# Finding a crystal among crystals of space group I-4m2 that has the wanted maximum zone-centre phonon frequency without LO shift

We looked for a crystal with a maximum zone-centre phonon frequency without LO shift of 310.26 cm⁻¹, give or take 20.00 cm⁻¹, among 10 crystals of space group I-4m2. Candidates were calculated one by one with PBE in VASP. Earlier calculations give the bulk modulus of each candidate, listed below.

| candidate | bulk modulus (GPa) |
|---|---|
| Ga5Sb4As | 47.5 |
| Mg5Te2SeS2 | 43.6 |
| In5Sb3As2 | 40.7 |
| TiSnO4 | 166.2 |
| AlB2PN2 | 207.4 |
| Be4CdSe5 | 67.8 |
| AlIn2SbAs2 | 48.8 |
| LaTi2TaO8 | 169.2 |
| In3SbP2 | 50.0 |
| TiWO4 | 176.2 |

Since earlier results for crystals of space group I-4m2 show a higher bulk modulus mostly going with a higher maximum zone-centre phonon frequency without LO shift, the search follows that pattern when choosing candidates.

A first calculation for LaTi2TaO8 gives a maximum zone-centre phonon frequency without LO shift of 838.14 cm⁻¹. Since that is too high, we pick In5Sb3As2, whose bulk modulus is lower at 40.7 GPa. Its result is 194.59 cm⁻¹. The last two results, joined by a straight line, point to a bulk modulus near 63.8 GPa. Of the remaining crystals, Be4CdSe5 fits best (67.8 GPa). Its result is 564.96 cm⁻¹. Drawing a straight line through the last two points, the target should sit near a bulk modulus of 49.2 GPa. AlIn2SbAs2 is nearest among those left, with 48.8 GPa, and comes out at 315.98 cm⁻¹. This crystal is the one we were after, and the search ends.